At which biaxial strain in the (0001) plane does the volume per atom of Mn3Fe3Sn2 (P-6m2) come to 14.0 Å³, within 0.1 Å³? This is determined below with MACE-MPA-0 in MACE. The settings considered here are restricted to -3, -1.5, 0, +1.5 and +3 %.

The first run, at 0 %, yields 14.4 Å³. It is known that stretching a crystal usually gives it more volume. With the current value too high, the calculation was therefore repeated at -1.5 %, which yielded 14.0 Å³. With this value, the target of 14.0 Å³ is met within the tolerance, so the search was ended after two runs.